For KNaZn2F6 (Fm-3m), the strain along [001] under uniaxial stress giving a uniaxial stress of -1.7 GPa (within 0.3 GPa) is determined by a series of SevenNet-l3i5 runs in SevenNet. No settings other than -3, -1.5, +1.5 and +3 % were considered in the runs.

A first run at +1.5 % gives 1.5 GPa.

So far the value is too high. -1.5 % is tried next, since more stretching needs more tensile stress. It gives -1.7 GPa. This result lies within the tolerance, so no further runs are made.